**Selecting crystals of space group Pmc2_1 by their minimum direct gap**

Among 11 crystals of space group Pmc2_1, we searched for one with a minimum direct gap of 2.50 eV to within 0.09 eV. Each candidate was calculated in turn with PBE as implemented in VASP 6.6.1. The volume per atom of each candidate is known from earlier calculations and is listed below.

```
candidate	volume per atom (Å³)
ZrGeO4	11.863
GaPO4	9.692
GaInAsP	24.980
TaNbCu2S6	20.283
Zn2SeS	21.863
AgSbO2	15.499
TaNbAu2S6	22.204
YGaN2	14.736
ZnCdTe2	32.757
LuNbO4	12.193
TaNbAg2S6	23.229
```

For crystals of space group Pmc2_1, earlier results indicate that the minimum direct gap is mostly smaller where the volume per atom is larger. The choice of candidates follows this trend. For the first candidate, GaInAsP, the minimum direct gap came out as 0.32 eV. The last result fell short of the target. We therefore moved to a smaller volume per atom and calculated ZrGeO4 (11.863 Å³), obtaining 2.19 eV. To raise the result, the next candidate needed a smaller volume per atom. GaPO4, with 9.692 Å³, gave 2.55 eV. It is therefore the crystal that was looked for. The search required three runs.